Candidates from 11 crystals of three elements are calculated one by one with revPBE+D3(BJ) in CP2K 2026.2 until one has a density of 3.155 g/cm³ within 0.200 g/cm³.

The known mean atomic mass of the candidates is as follows:

\begin{tabular}{lrr}
\hline
candidate & structure & mean atomic mass (u) \\
\hline
Cd2As2O7 & C2/m & 44 \\
Cd2TeSe & R-3m & 108 \\
Mg5TeSe4 & I-4m2 & 57 \\
GaAlSb2 & P-4m2 & 85 \\
AgBiSe2 & P4/mmm & 119 \\
Sb2Te2S & R3m & 106 \\
CaSi2Ge2 & P-3m1 & 48 \\
SrSeO4 & F-43m & 38 \\
LiGaS2 & R3m & 35 \\
As2Te2S & R3m & 87 \\
Bi2Te2S & R3m & 141 \\
\hline
\end{tabular}

The choice uses the trend found earlier for crystals of three elements: a higher mean atomic mass mostly comes with a higher density.

1. First, CaSi2Ge2 is calculated, giving 4.010 g/cm³.
2. Being too high, the result calls for a lower mean atomic mass. SrSeO4, with 38 u, gives 3.525 g/cm³.
3. This is too high, so a crystal with a lower mean atomic mass follows: LiGaS2 (35 u), which gives 3.079 g/cm³.

This result is within tolerance of the target, so this is the crystal sought.